# Screening lead-doped crystals for a crystal with a given maximum gap near the Fermi level

The task is to find, among 13 lead-doped crystals, one whose maximum gap near the Fermi level is 2.35 eV, within 0.09 eV. Candidates are calculated one after another with r2SCAN+rVV10 in the unnamed plane-wave code. We start from the distance to the site's neighbours of each candidate, known from earlier calculations:

\begin{tabular}{lrrr}
\hline
candidate & crystal structure & defect & mean distance to neighbours (Å) \\
\hline
SiBi4Te7 & P-3m1 & Pb-doped, cell of 48 atoms & 3.21 \\
YScGaN3 & P3m1 & Pb-doped, cell of 24 atoms & 2.38 \\
SrSc2O4 & Cmcm & Pb-doped, cell of 42 atoms & 2.32 \\
Zn2AlCuTe4 & I-42m & Pb-doped, cell of 40 atoms & 2.97 \\
LaYAl2O6 & R32 & Pb-doped, cell of 40 atoms & 2.21 \\
La2O3 & P-3m1 & Pb-doped, cell of 45 atoms & 2.57 \\
BaCaTi2O6 & Amm2 & Pb-doped, cell of 40 atoms & 2.81 \\
AlAgS2 & P3m1 & Pb-doped, cell of 36 atoms & 2.71 \\
Ga2Ag2TeSe3 & Fmm2 & Pb-doped, cell of 32 atoms & 2.97 \\
NbGaO4 & C2/m & Pb-doped, cell of 36 atoms & 2.27 \\
Bi3SbTe5Se & Cm & Pb-doped, cell of 40 atoms & 3.18 \\
GeSb2Te4 & R3m & Pb-doped, cell of 28 atoms & 3.04 \\
GaCdSbS & R3m & Pb-doped, cell of 28 atoms & 2.83 \\
\hline
\end{tabular}

Earlier results for lead-doped crystals show that those with a larger distance to the site's neighbours mostly have a smaller maximum gap near the Fermi level. We use this to guide the choice.

The first candidate is Pb-doped AlAgS2, with a maximum gap near the Fermi level of 1.23 eV.

The result is below the target, which points to a crystal with a smaller distance to the site's neighbours. For Pb-doped SrSc2O4, with a distance to the site's neighbours of 2.32 Å, the value obtained is 1.40 eV.

Because the result is too low, Pb-doped LaYAl2O6 is calculated next. Its distance to the site's neighbours of 2.21 Å is smaller, and it yields 2.29 eV.

This is the crystal we were looking for, so the search ends here.